Worked example: the biaxial strain in the (0001) plane at which ScInO3 (R3c) reaches a given in-plane stress

At what biaxial strain in the (0001) plane does the in-plane stress of ScInO3 (R3c) reach −2.9 GPa, to within 0.7 GPa? We answer this with calculations using PBEsol in Quantum ESPRESSO 7.5. Only the settings -2, -1, +1 and +2 % can be computed. Intermediate values are not available.

The first run, at +2 %, gives 6.3 GPa. Our value is too high at this stage. Since more stretching needs more tensile stress, the next setting to try is −1 %, and it gives −3.3 GPa.

We are within the tolerance, so the search is complete. To hit −2.9 GPa exactly, interpolation between the runs points to a setting of about −0.88 %.